Finding the biaxial strain in the (001) plane that gives TiO2 (rutile) the wanted volume per atom

I want to know at what biaxial strain in the (001) plane the volume per atom of TiO2 (rutile) comes to 10.19 Å³, within 0.04 Å³, and I determine this from PET-MAD-S 1.6 calculations run in UPET. The settings open to me are -3, -1.5, 0, +1.5 and +3 %. Nothing in between can be run.

My first setting was 0 %, which gives 10.40 Å³. Status: the value is too high. From physics, stretching a crystal usually gives it more volume. I therefore ran -3 % next, which returned 10.00 Å³. A linear estimate from the last two points puts the target near -1.6 %. I ran the closest setting, -1.5 %, and got 10.19 Å³. This is close enough to the target of 10.19 Å³, and the search ends after three runs.